**Search for a target density among crystals that contain magnesium**

Among 9 crystals that contain magnesium, one is sought whose density equals 4.20 g/cm³ within 0.04 g/cm³. Each candidate is calculated in turn with PBEsol in Quantum ESPRESSO 7.5.

Each candidate's mean atomic mass is known beforehand and appears in the following table.

| candidate | structure | mean atomic mass (u) |
|---|---|---|
| Mg2MoSiO7 | Cm | 26 |
| BaMgFeH6 | F-43m | 25 |
| Mg2Zn2SeS3 | P3m1 | 44 |
| Mg4H7F | Amm2 | 10 |
| MgZn2Cd3S6 | P3m1 | 57 |
| Ca3MgF8 | Pm-3m | 25 |
| BaMg3O4 | Pm-3m | 34 |
| YMgRu | Cmcm | 71 |
| SrMgFeH6 | F-43m | 19 |

Among crystals that contain magnesium, a higher mean atomic mass has mostly gone with a higher density in earlier results, and the search makes use of this.

The calculation for SrMgFeH6, the first candidate, gives 3.52 g/cm³. Because the last result is too low, the search moves to a crystal with a higher mean atomic mass, namely BaMg3O4 (34 u). The result is 4.16 g/cm³. That result is within the tolerance, so this is the crystal that was sought.